Which pressure gives the wanted mean nearest-neighbour distance for Ba3ZrTi2O9 (P4mm)

The mean nearest-neighbour distance of Ba3ZrTi2O9 (P4mm) should come to 2.106 Å, within 0.003 Å. The question is which pressure achieves this. Runs with PBEsol in VASP 6.6.1 are used to find out. Only 0, 5, 10, 15 and 20 GPa can be used. Other settings are not available for runs.

At 0 GPa, the first calculation gives 2.145 Å. The value so far is too high. It is known that pressure usually brings the atoms closer together. The next setting is therefore 10 GPa. It gives 2.123 Å. The last two runs define a straight line. It meets the target near 17.7 GPa. The run is made at 20 GPa, the nearest setting, and gives 2.094 Å. A linear estimate from the last two runs points to about 15.9 GPa. The closest setting that can be used is 15 GPa. The result there is 2.108 Å. This lies within the tolerance. The search took four runs.